In this example we ask at which biaxial strain in the (0001) plane the mean nearest-neighbour distance of Si3N4 (P31c) reaches 1.703 Å, within 0.001 Å. We answer the question with calculations using PET-MAD-S 1.6 in UPET 0.3.1. The calculations can be carried out only at the following settings: -3, -2, -1 and 0 %.

Our starting point is 0 %, which gives 1.728 Å. The current value is too high. From physics we expect the following: stretching a crystal usually moves its atoms apart. Following this, we continue with -1 % and obtain 1.720 Å. A straight line through the last two results reaches the target at about -3.1 %. The nearest available setting is -3 %, which gives 1.703 Å. This lies within the tolerance, and we stop the search at this point.